Search among point defects in crystals that contain nitrogen for a target substitution energy

The task is to find which of 10 point defects in crystals that contain nitrogen has a substitution energy of 5.78 eV, to within 0.30 eV. The substitution energy is calculated for one candidate at a time with r2SCAN in the unnamed plane-wave code.

Previous calculations provide the change in volume per atom for each candidate, as follows.

| candidate | crystal structure | defect | change in volume (%) |
|---|---|---|---|
| Ga2In2AsN3 | R3m | Pb-doped, cell of 32 atoms | 1.55 |
| Zr4HfN4 | I4/m | Ta-doped, cell of 36 atoms | −0.76 |
| MoN | P6_3/mmc | Zn-doped, cell of 32 atoms | 0.11 |
| Ta2CN | Cmc2_1 | O-doped, cell of 32 atoms | 0.08 |
| Hf3TiN4 | C2/m | B-doped, cell of 48 atoms | 0.78 |
| HfN | NiAs type | O-doped, cell of 48 atoms | 0.05 |
| Hf2TiN3 | P2_1/m | O-doped, cell of 24 atoms | 0.15 |
| AlN | wurtzite | Ge-doped, cell of 48 atoms | 3.81 |
| TiN | rock salt | Lu-doped, cell of 32 atoms | 2.33 |
| NbN | NiAs type | Se-doped, cell of 36 atoms | 3.84 |

Earlier results for point defects in crystals that contain nitrogen show that those with a larger change in volume per atom mostly have a higher substitution energy. This guides the choice of candidates.

1. Starting with Lu-doped TiN, the substitution energy comes out at 0.56 eV.
2. The value falls short of the target. We therefore moved to Se-doped NbN, whose change in volume per atom is larger at 3.84 %, and obtained 5.67 eV.

That identifies the crystal sought. The search is complete after two runs.